Dependence of the minimum direct gap of ZnPtO3 (Cmcm) on the pressure

This section determines the pressure that brings the minimum direct gap of ZnPtO3 (Cmcm) to 1.576 eV, to within 0.004 eV, using RPBE as implemented in SIESTA. The atomic positions and cell shapes were optimized in advance with another method, r2SCAN. Calculations are available only at the settings 0, 2, 4 and 6 GPa.

The first run, at 0 GPa, gives 1.527 eV. The result of the first run, made at an end of the range, is too low. Only settings on one side are left, and 4 GPa comes next, giving 1.576 eV. Since this value is within the tolerance of the target value, no further runs are needed.